The thickness of a film with (010) faces at which the surface energy of SiC (Cm) reaches 1.41 J/m², within 0.01 J/m², is sought by calculations with PBE in VASP 6.6.1. No settings other than 4.2, 5.6, 7 and 8.4 Å can be used for runs.

The initial calculation is performed at 5.6 Å and yields 1.37 J/m². This is too low, and one run does not show which way to go, so a second run is made at 4.2 Å. It gives 1.40 J/m². With this, 1.41 J/m² is reached within the tolerance, and no further setting is tried.